**Bi2Te3 (R-3m): density against strain along [11-20] under uniaxial stress**

Runs with rVV10 in the unnamed code are used to find the strain along [11-20] under uniaxial stress at which Bi2Te3 (R-3m) reaches a density of 7.437 g/cm³. A deviation of up to 0.007 g/cm³ is accepted. Runs are possible only at -3, -1.5, 0, +1.5 and +3 %.

The first run, at 0 %, gives 7.360 g/cm³. The current value is too low. The next setting follows from physics, because stretching a crystal usually lowers its density. We choose −3 %. It yields 7.438 g/cm³. The tolerance is met, so the search ends. It took two runs in total. Exactly 7.437 g/cm³ would fall at about −2.96 %, interpolated between the runs.